Pressure as a means of setting the lattice parameter c of AlInAs2 (P-3m1)

Using the unnamed code at the rVV10 level, we search for the pressure at which AlInAs2 (P-3m1) attains a lattice parameter c of 14.8510 Å, to within 0.0200 Å. Runs are available exclusively at 0, 1, 2 and 3 GPa, and no intermediate settings were examined.

A first run is performed at 0 GPa and gives 15.0245 Å. The result to date is too high. It is established that pressure usually shortens the lattice parameters, so the search continues with 2 GPa, for which a value of 14.7088 Å is obtained. From a linear estimate through the last two points, the target should lie at roughly 1.1 GPa. At 1 GPa, the closest available setting, we obtain 14.8488 Å. As this matches 14.8510 Å within the tolerance, the procedure is complete after three runs.